This search looks through 12 crystals of three elements for a density of 5.90 g/cm³, within 0.10 g/cm³. I ran PBE calculations in VASP for one candidate after another. The table below lists the mean atomic mass of each candidate, which was already known.

| candidate | structure | mean atomic mass (u) |
|---|---|---|
| Ti2CdOs2 | P4/mmm | 117.72 |
| CoPdGe3 | P4/mmm | 76.65 |
| Ag2IBr | P4/mmm | 105.64 |
| KScSe2 | Pmmn | 60.50 |
| HfMoTe5 | P4/mmm | 130.35 |
| LuSi2Ge3 | P6/mmm | 74.84 |
| ZrHfS3 | P4/mmm | 73.18 |
| NbGaSe3 | P6/mmm | 79.91 |
| AlTlCl3 | R-3c | 67.54 |
| LaSc2F | P4/mmm | 61.95 |
| ZrAl5N6 | P-6m2 | 25.85 |
| In2Te2O | P6/mmm | 100.17 |

Earlier results for crystals of three elements link the two properties: a higher mean atomic mass mostly means a higher density. I pick the candidate accordingly.

Starting candidate: NbGaSe3, result 4.63 g/cm³.

Since the value falls short of the target, I took In2Te2O, whose mean atomic mass is higher at 100.17 u. The result was 6.00 g/cm³.

That matches the target of 5.90 g/cm³ within the tolerance, so this is the crystal I was after.